Question for this entry: which of the 11 films that contain selenium reaches a maximum atomic spin moment of 0.5 μB (within 0.1 μB)? Each candidate gets its own PBE calculation in Quantum ESPRESSO 7.5.

The mean nearest-neighbour distance for every candidate is known from previous runs. Here they are:

```
candidate          crystal structure                     film  mean nearest-neighbour distance (Å)
V2SeO3(100)                        –   9 Å, Se at the surface                                 1.94
Ti3Se2O4(001)                      –   9 Å, Se at the surface                                 1.97
Ti3Nb3Se2O10(100)                  –  10 Å, Se at the surface                                 2.04
TiCrSe2(10-10)                 P-3m1                    9.5 Å                                 2.55
CdNiSe2(11-20)                   R3m                    4.1 Å                                 2.35
Fe2TeSe(11-20)                 P-6m2                    8.0 Å                                 2.52
Co3Se4(001)                     C2/m                   10.7 Å                                 2.31
NaCrSeS(11-20)                   R3m                    3.7 Å                                 2.47
CoAuSe4(010)                  P2_1/c                   12.0 Å                                 2.44
SrCo2SeC(100)                   I4mm                    7.2 Å                                 2.14
Cr3Se4(110)                     C2/m                    7.0 Å                                 2.46
```

Among films that contain selenium, a larger mean nearest-neighbour distance has mostly gone with a larger maximum atomic spin moment in earlier results, so I let that guide the choice.

Starting with Cr3Se4(110), I get a maximum atomic spin moment of 3.1 μB. Too high. I moved to Ti3Se2O4(001), whose mean nearest-neighbour distance is smaller (1.97 Å), and got 0.3 μB. The last two results point, along a straight line, to a mean nearest-neighbour distance near 2.00 Å. I ran Ti3Nb3Se2O10(100), whose mean nearest-neighbour distance is 2.04 Å, and got 0.5 μB. Close enough to 0.5 μB. This is the one.